Calculations with MACE-MPA-0 (MACE) are used to find the biaxial strain in the (001) plane that brings the density of Mg2ZnCdTe4 (Cm) to 4.43 g/cm³, within 0.01 g/cm³. Calculations are available only at the following settings: -1.5, 0, +1.5 and +3 %.

At 0 %, the initial calculation yields 4.49 g/cm³.

The current value is too high. Since stretching a crystal usually lowers its density, the next run uses +3 % and gives 4.37 g/cm³.

A linear fit to the two most recent results places the target near +1.5 %. At +1.5 %, the nearest setting available, the result is 4.43 g/cm³.

This agrees with the target within the tolerance. The search ends after three runs.